We look for the pressure that gives InCuTe2 (I-42d) a lattice parameter c of 12.2199 Å, within 0.0200 Å. Each run is a PBEsol calculation in VASP 6.6.1. Pick the setting from this list: 0, 1.5, 3 and 6 GPa. Other values cannot be run.

First we calculate at 0 GPa. This gives 12.3943 Å. The current value is too high. Because pressure usually shortens the lattice parameters, the next setting is 1.5 GPa. This run gives 12.2761 Å. That was the right direction, but we are not there yet. Next we run at 3 GPa. It gives 12.1741 Å. The target 12.2199 Å lies between the results for 1.5 GPa and 3 GPa. These two settings are neighbours. Neither result is within the tolerance. The closest is 3 GPa, with 12.1741 Å. A straight line between the two results reaches the target at about 2.3 GPa.